Adjusting biaxial strain in the (001) plane to reach a target density for HfTiSi2 (Pmc2_1)

This section describes a search for the biaxial strain in the (001) plane at which the calculated density of HfTiSi2 (Pmc2_1) equals 7.39 g/cm³ within 0.01 g/cm³. All runs used PBE as implemented in VASP. Runs are available at -1.5, -0.75, 0, +0.75 and +1.5 % and at no other settings.

The initial setting of 0 % results in 7.27 g/cm³. Because stretching a crystal usually lowers its density, a result that is too low points towards −1.5 %. The calculation at that setting gives 7.39 g/cm³. This lies within the tolerance, and the search ends here.